Here it is shown how one of 8 crystals of space group I4/mmm that contain selenium can be found with a density within 0.1 g/cm³ of 7.8 g/cm³. Each calculation is made with PBE in CP2K and covers a single candidate. The table below gives the known mean atomic mass of all candidates.

```
candidate,mean atomic mass (u)
Sn4PbSe5,108
Na2HgSe2,81
KNi2Se2,63
Y2SeO2,58
Bi2SeO2,106
Pb5Te4Se,163
BaAg2Se2,102
Ge3Se2S,68
```

The choice of candidates can be guided by earlier results for crystals of space group I4/mmm that contain selenium. In those, the density was mostly higher when the mean atomic mass was higher.

The first candidate is Sn4PbSe5, for which a density of 6.2 g/cm³ is obtained. This result is too low, so a crystal with a higher mean atomic mass is chosen next: Pb5Te4Se, whose mean atomic mass is 163 u. It gives 7.8 g/cm³. The target, 7.8 g/cm³, is met within the tolerance, so the search ends with this crystal after two runs.